We want to find which of 12 crystals of space group Amm2 has a band gap of 0.86 eV, within 0.20 eV. We calculate the band gap for one candidate at a time with HSE06 in VASP. Before these calculations, we relax the crystal structures with r2SCAN. The following table gives the mean atomic mass for each candidate, which is known before the search.

```
candidate   mean atomic mass (u)
In4SbAs3                   100.7
AlIn3SbP3                   73.3
BaSrTe4O12                  51.5
TiSnO3                      42.9
Zr3HfO8                     48.3
SiPbO3                      56.7
Al2GaInP4                   45.3
Al4SbAs3                    56.8
KHf2FeO6                    54.8
AlGaIn2As4                  78.3
Zr3SiO8                     35.8
Ga4SbAs3                    78.2
```

The choice follows a trend from earlier results. In crystals of space group Amm2, the band gap is mostly smaller when the mean atomic mass is higher. The search opens with Al2GaInP4, which gives 2.16 eV. Since the last value is too high, the next candidate is Al4SbAs3, with a higher mean atomic mass of 56.8 u. We obtain 1.50 eV. Drawing a straight line through the last two points, we find the target at a mean atomic mass of roughly 68.0 u. We choose AlIn3SbP3, whose mean atomic mass of 73.3 u lies closest, and obtain 1.04 eV. The result falls within the tolerance, so this is the crystal the search is after.